The question for CoSb2 (Pnnm) is at which strain along [010] under uniaxial stress its mean nearest-neighbour distance reaches 2.545 Å, within 0.001 Å. We answer it with PET-MAD-S 1.6 calculations in UPET 0.3.1. We can run the calculation at -1, 0, +1 and +2 %, but not at settings between these values.

At 0 %, the starting point, the result is 2.540 Å. Our current value was too low. Physics helps here: stretching a crystal usually moves its atoms apart. That fixes the side of the next setting, +2 %, and the run there gave 2.547 Å. A straight line through the last two runs reaches the target at about +1.4 %. The nearest setting available is +1 %, and it gives 2.545 Å. That meets the target of 2.545 Å within the tolerance, which ends the search after three runs.